# Minimum direct gap among crystals that contain aluminium

We search 14 crystals that contain aluminium for a minimum direct gap of 4.68 eV, within 0.10 eV. The calculations use BLYP in Quantum ESPRESSO. One candidate is done at a time. Structures: relaxed first with PBE, a separate method.

Known beforehand: the mean atomic mass of every candidate.

```
candidate              structure  mean atomic mass (u)
AlInP2                       R3m                  50.9
LaSc2AlO6                     R3                  35.2
Al3SbAs2                    Imm2                  58.8
YAlO3           cubic perovskite                  32.8
Li3AlMo2As2O14               P-1                  27.9
ScAlGaInO6                    R3                  35.2
Y2AlBN4                       Cm                  34.0
YAlN2                   I4_1/amd                  36.0
ScAlO3                      Pnma                  24.0
AlInO3                       R3c                  38.0
ScAlGaN3                    Imm2                  30.6
YAlO3                       R-3c                  32.8
ScAlO3                       R3c                  24.0
LaAlO3          cubic perovskite                  42.8
```

Earlier data on crystals that contain aluminium help here. Those with a higher mean atomic mass tend to have a smaller minimum direct gap. So the mean atomic mass points to the next candidate. ScAlGaN3 is calculated first. It gives 2.14 eV. Too low. Next comes a crystal with a lower mean atomic mass, ScAlO3 (Pnma) (24.0 u). Result: 4.73 eV. This crystal matches the target 4.68 eV. The search stops after two runs.